## Biaxial strain in the (0001) plane needed for a chosen density in SbI3 (R-3)

Question: at which biaxial strain in the (0001) plane does the density of SbI3 (R-3) reach 5.130 g/cm³, within 0.006 g/cm³? We answer this with PET-OMat-S+D3(BJ) calculations in UPET. The list of possible settings is fixed: -0.5, 0, +0.5 and +1 %. Runs at other settings are not possible.

Starting point: 0 %. This gives 5.169 g/cm³. So far the result is too high. From physics, stretching a crystal usually lowers its density. The next setting is chosen on the side this points to. +1 % gives 5.094 g/cm³.

The last two runs suggest, by a straight line, a setting of about +0.52 %. The closest we can use is +0.5 %. It gives 5.131 g/cm³. The result falls within the tolerance. The search is done, with three runs in total.

The table below lists every run described above, in the order it was made.

| strain (%) | density (g/cm³) |
|---|---|
| 0 | 5.169 |
| 1 | 5.094 |
| 0.5 | 5.131 |